The runs below search for the biaxial strain in the (0001) plane that gives NbSnTe4 (P3m1) a density of 6.44 g/cm³, allowing 0.01 g/cm³ either way. They were done with rVV10 in the unnamed code. Within this data set, results can only be looked up at -0.75, 0, +0.75 and +1.5 %.

The first run, at 0 %, gives 6.40 g/cm³. Because stretching a crystal usually lowers its density, a value that is too low tells us which side to search next. The next setting is -0.75 %, with a result of 6.46 g/cm³. The search ends without a match. Of the available settings, -0.75 % and 0 % are neighbours, and their results fall on either side of 6.44 g/cm³. Neither lies within the tolerance. The nearer one is -0.75 %, at 6.46 g/cm³. Interpolating linearly between them gives about -0.50 % for the target.